Here's a search for the share of Ga replaced by In at which AlGa3O6 (Cm) has a mean nearest-neighbour distance of 1.856 Å (tolerance 0.006 Å). All runs are PBEsol, done in VASP. The calculations can only be done at 0, 33.3, 66.7 and 100 %. Any answer has to come from that set.

First run: 0 %, giving 1.836 Å. Since the first run used an extreme setting and its value was too low, the search can only move one way from there. The next run, with 66.7 %, gave 1.873 Å. The linear estimate from the last two runs is about 36 %. I used the nearest available setting, 33.3 %, and got 1.858 Å. That's within the tolerance, so the search is done.

For reference, this table lists every run from above in the order they were done.

| share replaced (%) | mean nearest-neighbour distance (Å) |
|---|---|
| 0 | 1.836 |
| 66.7 | 1.873 |
| 33.3 | 1.858 |